In this example we have 12 crystals that contain scandium and want to find one whose band gap is 2.279 eV, within 0.100 eV. The band gap is calculated for one candidate at a time, using PBEsol in VASP.

For each candidate we also know the formation energy from previous calculations. These values are collected in the following table.

```
candidate       structure  formation energy (eV/atom)
MgScAu2           Heusler                      -0.766
ScHfFe4             F-43m                      -0.338
La3Sc2Al2BiO12        P-4                      -3.210
ScAuSi              P-62m                      -0.837
ScInB2S6              R-3                      -0.766
Sc5B2N7               R3m                      -1.095
LuScB2S6              R-3                      -1.117
Sc6AlInN8              Cm                      -1.665
ScNbPb2O6           Fm-3m                      -2.378
Sc3Al2InN6           Pmm2                      -1.366
YScN2                C2/m                      -1.922
LaScBr4Cl2             Pm                      -2.042
```

To choose among the candidates, we rely on earlier results for crystals that contain scandium. In those, a higher formation energy has mostly been accompanied by a smaller band gap.

To get started, we calculate La3Sc2Al2BiO12 and obtain 2.967 eV.

The result is too high. Following our rule, we turn to ScNbPb2O6, which has a higher formation energy of -2.378 eV/atom, and obtain 2.517 eV.

Estimate by straight line: formation energy ≈ -1.938 eV/atom. Next YScN2 (-1.922 eV/atom): 0.000 eV.

From a linear estimate based on the last two results, the target lies at a formation energy of about -2.335 eV/atom. Among those left, LaScBr4Cl2 is nearest (-2.042 eV/atom) and gives 2.283 eV.

So this is the crystal we were looking for, with a result close enough to 2.279 eV. The search took four runs.